The question here is at which share of In replaced by Al the lattice parameter b of Ga3InN4 (Cm) reaches 3.2615 Å, within 0.0050 Å. We answer it with PBEsol calculations in VASP 6.6.1. Only a fixed set of settings is available for runs, namely 0, 33.3, 66.7 and 100 %.

The first run, at 33.3 %, gives 3.2342 Å. That falls short of the target. To see which way to go we need a second run, at 66.7 %, and it gives 3.1999 Å.

A straight line through the last two runs reaches the target at about 7 %. The nearest available setting is 0 %, which gives 3.2627 Å. With that, the result is inside the tolerance and no further runs are needed.